Our goal here is a mean nearest-neighbour distance of 1.734 Å for CuPN2 (I-42d), within 0.001 Å. We vary the biaxial strain in the (110) plane and calculate each setting with PBEsol in the unnamed code. The runs are limited to -2.4, -1.6, -0.8 and 0 %, and nothing in between.

Our first try is at -1.6 %, and it comes out at 1.741 Å. Right now we are too high. Here the physics helps: stretching a crystal usually moves its atoms apart. That points us to -2.4 %, which gives 1.733 Å. That falls inside the tolerance around the target, and we are done after two runs.